The goal is to find, among 14 crystals that contain barium, a crystal with a shear modulus of 72 GPa. A deviation of 4 GPa is accepted. The shear modulus of each candidate is computed separately with LDA in VASP 6.6.1.

The candidates and their volumes per atom, known from earlier calculations, are shown in the table below.

```
candidate             volume per atom (Å³)
BaCaLi2H6 (Fm-3m)                    10.40
BaCa2As2 (P-3m1)                     31.02
BaCaSn2O6 (P4/mmm)                   13.21
CsBa2PBr2 (P-6m2)                    36.66
BaHf2PbO6 (P4/mmm)                   13.80
Ba4Se3S5 (P1)                        28.70
BaCa2Sb2 (P-3m1)                     36.56
Ba2TaFeO6 (P4/mmm)                   12.69
BaLi5 (P6/mmm)                       26.64
BaNbSO2 (P4/mmm)                     16.32
BaTiO3 (R3m)                         12.45
Ba2ScGaO4F2 (I4/mmm)                 13.02
Ba2TiSnO6 (Fm-3m)                    13.04
CsBa2PCl2 (P-6m2)                    34.13
```

Earlier results for crystals that contain barium show that those with a larger volume per atom mostly have a lower shear modulus. This trend guides the choice of candidates.

We start with Ba4Se3S5. The calculation gives 13 GPa. This is too low. A crystal with a smaller volume per atom is next: BaCaSn2O6, with 13.21 Å³. It gives 91 GPa. A straight line through the last two results puts the target at a volume per atom of about 16.98 Å³. Of the crystals left, BaNbSO2 comes nearest with 16.32 Å³, and it gives 73 GPa. The search stops at BaNbSO2. Its value of 73 GPa lies close enough to 72 GPa.